Among 10 crystals of three elements, we look for one whose mean nearest-neighbour distance comes to 2.1161 Å, with a tolerance of 0.0200 Å. We compute the mean nearest-neighbour distance candidate by candidate, using CHGNet 0.3.0 in the chgnet package. For every candidate, the mean atomic mass is already known. The table shows these values.

| candidate | structure | mean atomic mass (u) |
|---|---|---|
| NbInO3 | R32 | 51.14 |
| SrAl2Se4 | Cccm | 65.35 |
| Nd2FeO4 | I4/mmm | 58.33 |
| Bi2SeO2 | I4/mmm | 105.79 |
| Sn2TeS3 | C2 | 76.87 |
| TiVO4 | Imm2 | 27.13 |
| Hf3GeO8 | P-43m | 61.34 |
| Hf4TiN5 | I4/mmm | 83.19 |
| ZnPbTe2 | I4/mcm | 131.94 |
| BaNi2As2 | C2/m | 80.91 |

Among crystals of three elements, a higher mean atomic mass mostly goes with a larger mean nearest-neighbour distance, according to earlier results. This guides which candidate I pick next.

1. We start with TiVO4, whose mean nearest-neighbour distance comes out at 1.9260 Å.
2. Because the result is too low, we move to a higher mean atomic mass and choose NbInO3 (51.14 u). Its result is 2.1108 Å.

The result falls within the tolerance, so this is the crystal the search is after.